### Pressure required for a chosen lattice parameter a in AlB3N4 (R3m)

Using tblite 0.8.0 at the GFN1-xTB level, we searched for the pressure giving AlB3N4 (R3m) a lattice parameter a of 2.6807 Å, within 0.0007 Å. Calculations can only be run at the following settings: 0, 1.5, 3 and 4.5 GPa.

The first run, at 0 GPa, gives 2.6953 Å. So far the result is too high, and pressure usually shortens the lattice parameters. That points to 3 GPa, which gives 2.6852 Å. From the last two runs, a linear estimate gives roughly 4.3 GPa. The run at 4.5 GPa, the closest available, yields 2.6804 Å. This is close enough to 2.6807 Å, and the search ends after three runs.